Using VASP 6.6.1 at the PBEsol level, we search for the share of Ti replaced by Zr that brings the lattice parameter c of Ti2CuAu (P4mm) to 5.9945 Å within 0.0050 Å. The accessible settings are limited to 0, 6.25, 12.5 and 25 %.

Starting from 0 %, the result is 5.9334 Å. Here the first setting, taken from one end of the range, gave too low a result. Consequently, the search moves to 12.5 %, which gives 5.9950 Å. This value is within the tolerance, and the search stops here after two runs.